# The biaxial strain in the (001) plane required for a set density in ZrTi3O8 (P-4m2)

Problem: find the biaxial strain in the (001) plane for which the density of ZrTi3O8 (P-4m2) equals 4.181 g/cm³ within a tolerance of 0.007 g/cm³. Calculations use PET-MAD-S 1.6+D3(BJ) in UPET 0.3.1. Consider only -2.4, -1.2, 0, +1.2 and +2.4 %, since runs at any other setting are not possible here.

Start with +2.4 %. The result is 4.108 g/cm³. With the value too low, the next setting is chosen on the side indicated by the fact that stretching a crystal usually lowers its density. This is +1.2 %, and the result is 4.149 g/cm³.

The line through the two most recent results meets the target at roughly +0.3 %. Rounded to an available setting, this is 0 %, giving 4.185 g/cm³. This lies within the tolerance, and the search ends.